Which of 12 crystals that contain silicon has an electronic permittivity of 6.9, within 0.1? The electronic permittivity is calculated for one candidate at a time, with PBE in VASP 6.6.1. Values of the band gap from earlier calculations are given below for all candidates.

\begin{tabular}{lrr}
\hline
candidate & structure & band gap (eV) \\
\hline
Mg2SiSnN4 & I-4 & 2.0 \\
Si3Ge3N8 & R3 & 2.8 \\
TiPtSi & half-Heusler & 0.9 \\
HfSi2O6 & C2 & 5.0 \\
NbAlSi2O8 & I-4m2 & 3.1 \\
SiCO4 & Cmmm & 1.6 \\
SiSb2O7 & P6\_3/m & 1.8 \\
ZnSiCl6 & R-3 & 2.2 \\
Ti3SiO8 & C2/m & 1.5 \\
ScNbSi2O8 & I-4m2 & 2.9 \\
SiO2 & fluorite & 1.7 \\
ZnAl6SiN8 & Pm & 3.4 \\
\hline
\end{tabular}

The choice was guided by earlier results for crystals that contain silicon, in which the electronic permittivity is mostly lower where the band gap is larger.

For the first candidate, NbAlSi2O8, a value of 4.4 is found.

A crystal with a smaller band gap is required, as the last value is too low. ZnSiCl6, whose band gap is 2.2 eV, yields 4.2.

For ZnSiCl6, the value moves away from the target, which shows that the band gap is not the only factor. The search is continued nonetheless. Since the value is too low, a candidate with a smaller band gap is chosen. Ti3SiO8 (1.5 eV) gives 6.9.

The target of 6.9 is matched within the tolerance by this crystal, and the search was closed after three runs.